Among 9 crystals of space group Cc, we look for one whose mean nearest-neighbour distance is 1.76 Å, to within 0.03 Å. Each candidate is calculated separately with PBEsol, using the unnamed plane-wave code. The following table shows the mean atomic mass for all candidates, taken as known.

```
candidate  mean atomic mass (u)
Ga2TeSeS                  75.62
Ga3AsP2                   57.67
Ge2SiN4                   32.77
Mg2CdSe3                  66.32
In3AsP2                   80.22
TiGeN2O                   32.90
Al3AsP2                   36.30
Cd3Se2S                   87.87
Ni2BC                     35.05
```

For crystals of space group Cc, earlier results suggest a simple trend: the mean atomic mass and the mean nearest-neighbour distance tend to rise together, so a higher mean atomic mass mostly means a larger mean nearest-neighbour distance. We let this trend guide the search.

The calculation for TiGeN2O comes first and gives 1.80 Å. That lies above the target, so we look for a lower mean atomic mass. The choice is Ge2SiN4, whose mean atomic mass is 32.77 u, and the result is 1.78 Å. That matches the target of 1.76 Å, so this is the crystal we wanted, and the search is complete after two runs.